# Searching among indium-doped crystals for a wanted change in volume per atom

Among 12 indium-doped crystals, I searched for the one whose change in volume per atom is 1.941 %, with a tolerance of 0.100 %. I calculated the change in volume per atom for each candidate in turn using PBEsol in the unnamed code.

The table below lists the distance to the site's neighbours of each candidate, taken from earlier calculations.

| candidate | crystal structure | defect | mean distance to neighbours (Å) |
|---|---|---|---|
| Mg2PN3 | Cmc2_1 | In-doped, cell of 48 atoms | 2.314 |
| Al10WMo | P312 | In-doped, cell of 48 atoms | 2.845 |
| Zn4SeS3 | P-43m | In-doped, cell of 32 atoms | 2.616 |
| Si3Ge4Sn | I2_12_12_1 | In-doped, cell of 32 atoms | 2.588 |
| CuAgHgSnS4 | I-4 | In-doped, cell of 32 atoms | 2.473 |
| Th2SbN2 | I4/mmm | In-doped, −2% biaxial strain in the (001) plane, cell of 25 atoms | 3.774 |
| ZnSiO3 | R-3 | In-doped, cell of 40 atoms | 2.106 |
| BiFeO3 | R3c | In-doped, cell of 40 atoms | 2.149 |
| MoSiSn | P3_212 | In-doped, cell of 27 atoms | 2.799 |
| HgSe | zinc blende | In-doped, cell of 32 atoms | 2.630 |
| Si3SnO8 | Immm | In-doped, cell of 48 atoms | 2.050 |
| Mg5ZnO6 | Amm2 | In-doped, cell of 48 atoms | 2.148 |

My choice was guided by a trend in earlier results for indium-doped crystals: those with a larger distance to the site's neighbours mostly have a smaller change in volume per atom.

The search started with In-doped MoSiSn, whose change in volume per atom turned out to be 0.025 %.

To bring the result up, I went to In-doped ZnSiO3, which has a smaller distance to the site's neighbours (2.106 Å). Its result was 3.660 %.

From a linear estimate based on the last two results, the target should lie near a distance to the site's neighbours of 2.434 Å. The closest remaining candidate was In-doped CuAgHgSnS4, at 2.473 Å, which gave -0.169 %.

A linear estimate from the last two results pointed to a distance to the site's neighbours of about 2.271 Å. I picked In-doped Mg2PN3, with 2.314 Å, as the closest remaining crystal and obtained 1.933 %.

This crystal is the one I was looking for, so the search ended there.